**Searching crystals of space group P2/m for a target density**

We want a crystal with a density of 12.34 g/cm³, give or take 0.50 g/cm³, from a set of 14 crystals of space group P2/m. Each candidate gets its own PBEsol calculation in GPAW.

Already known for all candidates is the mean atomic mass, listed below.

```
candidate   mean atomic mass (u)
Al5CoCu3                    42.7
ScCrMo2                     72.2
BaSrHfSnO6                  61.8
Ge5Sn                       80.3
TiTa2W3                    160.2
BaSrSi4                     56.2
TiNbAs2Cl2                  60.3
ZrTa7C8                     90.9
Pb3SeS2                    127.4
Cu3AuGe4                    84.8
AgAuPt2                    173.8
ZrHf3O8                     62.9
NaLiV2Se4                   56.0
CsLuSeS                    104.7
```

Earlier results for crystals of space group P2/m show that those with a higher mean atomic mass mostly have a higher density. We use this to choose the next candidate.

Candidate one is AgAuPt2, which gives 18.21 g/cm³. Since the result is too high, we turn to Pb3SeS2, which has a lower mean atomic mass (127.4 u). It gives 7.99 g/cm³. Drawing a straight line through the last two results, the target should lie near a mean atomic mass of 147.1 u. The closest remaining candidate is TiTa2W3 (160.2 u), which gave 16.36 g/cm³. After three runs, nothing fits. Judging from the results and the search rule, the mean atomic mass we need should lie between 127.4 u and 160.2 u, and no candidate left to try has a value there. Nearest was TiTa2W3, with 16.36 g/cm³.